Calculations with rev-vdW-DF2 in Quantum ESPRESSO determine at which pressure the lattice parameter b of AlBN2 (Pmm2) comes to 6.7007 Å within 0.0400 Å. The available settings are limited to 0, 1, 2 and 4 GPa.

At 0 GPa, the first calculation yields 6.8056 Å.

So far the result is too high. From physics, pressure usually shortens the lattice parameters. This points to 1 GPa, and the run gives 6.6025 Å.

The search ends without a match. The neighbouring settings 0 GPa and 1 GPa bracket the target of 6.7007 Å, yet both results lie outside the tolerance. 1 GPa comes closest, at 6.6025 Å, and a straight line between the two results crosses the target near 0.5 GPa.